Finding the strain along [0001] under uniaxial stress that gives HfNbAlC (P-3m1) a chosen density

The goal here is to find the strain along [0001] under uniaxial stress at which HfNbAlC (P-3m1) has a density of 8.26 g/cm³, within 0.01 g/cm³. We answer this with PBE, using CP2K. The runs can only be made at the following settings: -1.5, 0, +1.5 and +3 %.

The first run, at +3 %, gives 8.06 g/cm³.

At this point the value is too low. It is known that stretching a crystal usually lowers its density, so the search moves to 0 %. The result there is 8.20 g/cm³.

The last two runs define a straight line, which crosses the target at about -1.3 %. At -1.5 %, the nearest available setting, the result is 8.26 g/cm³.

This meets the tolerance, and the search finishes.